The question is which of 11 crystals of space group I4/mmm has a Debye temperature of 274 K, within 10 K. The Debye temperature is calculated with PBEsol in the unnamed plane-wave code, one candidate at a time. For each candidate, the mean nearest-neighbour distance is known from earlier calculations and appears in the following table.

```
candidate  mean nearest-neighbour distance (Å)
NiAgRu2                                  2.588
Ca2Sb                                    3.170
Ta8Au                                    2.818
Al2NiPt5                                 2.694
NbMo2N3                                  2.122
Sr2AlO4                                  2.075
NbAl3                                    2.703
Ta8W                                     2.803
Co2NiPt5                                 2.668
TaAl2Ru                                  2.742
SnPb4Se5                                 3.014
```

The choice is guided by earlier results for crystals of space group I4/mmm: in these, a larger mean nearest-neighbour distance mostly comes with a lower Debye temperature.

Al2NiPt5 comes first and gives 354 K. With the result above the target, the search moves to a larger mean nearest-neighbour distance and takes Ta8Au (2.818 Å), which gives 268 K. The search therefore ends here, with this crystal as the one sought.